**Target minimum direct gap of YGaN2 (P3m1): scan over biaxial strain in the (0001) plane**

Calculations with LDA (VWN) in FLEUR were used to find the biaxial strain in the (0001) plane giving YGaN2 (P3m1) a minimum direct gap of 1.553 eV, within 0.050 eV. Before these calculations, the structures had been relaxed with PBEsol. Runs were possible only at the following settings: -2.4, -1.2, 0, +1.2 and +2.4 %.

A first run at 0 % gave 1.120 eV. Too low so far. One run alone could not show the direction, and a second was made at -1.2 %, with 1.403 eV.

From the last two runs, a linear estimate pointed to about -1.8 %. At -2.4 %, the nearest setting available, the result was 1.582 eV. The search closed at -2.4 %, where the value of 1.582 eV met the target of 1.553 eV.

Each run described above appears below, in the order in which it was made.

| strain (%) | minimum direct gap (eV) |
|---|---|
| 0 | 1.120 |
| -1.2 | 1.403 |
| -2.4 | 1.582 |